Finding the shear strain between [010] and [100] that sets the mean nearest-neighbour distance of Na2HfZnO4 (C2/m)

Question: at which shear strain between [010] and [100] does the mean nearest-neighbour distance of Na2HfZnO4 (C2/m) reach 2.1694 Å, within 0.0006 Å? We answer this with PBEsol calculations in the unnamed plane-wave code. Only the settings 0, +1.2, +2.4 and +3.6 % are available for runs.

At 0 %, the first calculation gives 2.1713 Å. The opening run used one end of the settings. Its value is above what we want. Only the settings on one side can help now. With +2.4 %, the result is 2.1662 Å. A straight line through the last two points hits the target near +0.9 %. Running at +1.2 %, the closest setting, gives 2.1696 Å. That is close enough to 2.1694 Å. We stop after three runs.